Among 12 crystals that contain nitrogen, you look for a minimum direct gap of 3.340 eV, with a tolerance of 0.100 eV. The calculations run one by one in VASP 6.6.1 with r2SCAN. Before these calculations, another method, PBEsol, relaxed the structures. The table below lists the mean atomic mass of every candidate, which is already known.

| candidate | structure | mean atomic mass (u) |
|---|---|---|
| YSc4InN6 | P4mm | 39 |
| Y2ScAlN4 | C2/m | 38 |
| Mg2SiGeN4 | Pc | 26 |
| Al2GaBN4 | Pm | 24 |
| Ge3Sn3N8 | Pm | 49 |
| ScGaN2 | P2/m | 36 |
| Y6ScGaN8 | P2/m | 48 |
| AlGaIn2N4 | R3m | 48 |
| Si3Pb3N8 | P-6 | 58 |
| GaInN2 | Cm | 53 |
| MgGeN2 | Pna2_1 | 31 |
| GaIn2BN4 | Pm | 46 |

Earlier results for crystals that contain nitrogen show that a higher mean atomic mass mostly goes with a smaller minimum direct gap. We use this to choose the next candidate.

You start with Si3Pb3N8, which gives 0.371 eV. Since the value falls short of the target, ScGaN2 comes next, with a lower mean atomic mass of 36 u. It gives 1.556 eV. The value is too low. Next is Al2GaBN4, whose mean atomic mass of 24 u is lower, and the result is 4.213 eV. A linear estimate from the last two results points to a mean atomic mass near 28 u. The closest remaining candidate is Mg2SiGeN4 (26 u), which yields 4.262 eV. Mg2SiGeN4 goes against the rule of thumb and takes the value further from the target. Clearly the mean atomic mass alone does not decide, and you carry on. To bring the value down, you take MgGeN2, with a higher mean atomic mass (31 u), and obtain 3.356 eV. MgGeN2 yields 3.356 eV and meets the target. This takes five runs in total.